## Searching crystals that contain sulfur for a wanted minimum direct gap

We search 11 crystals that contain sulfur for a minimum direct gap of 0.47 eV. The tolerance is 0.07 eV. Candidates are calculated one at a time with PBEsol+D3(BJ) in GPAW.

Earlier calculations give the formation energy of each candidate. The table lists these values.

```
candidate	structure	formation energy (eV/atom)
Li2Ga2TeS3	C2	-0.961
ZnHgS2	R3m	-0.537
MgHgS2	P-4m2	-0.879
ZnGa2S4	P-42m	-0.835
Zn4TeSe2S	P3m1	-0.561
CdHgS2	R3m	-0.468
GaInS2	P-6m2	-0.651
BeHgS2	R3m	-0.588
Zn2SeS	P3m1	-0.728
CdPbS2	R-3m	-0.641
MgHgS2	R3m	-0.876
```

We know something from earlier results. In crystals that contain sulfur, the minimum direct gap is mostly smaller when the formation energy is higher. The search uses this.

The first candidate is MgHgS2 (P-4m2). Its minimum direct gap comes out as 1.19 eV. Too high. The next choice is GaInS2, whose formation energy is higher, at -0.651 eV/atom. Its result is 0.99 eV. The last result is too high. So the next candidate has a higher formation energy: ZnHgS2, at -0.537 eV/atom. It gives 0.44 eV. This crystal is the one sought. The search took three runs.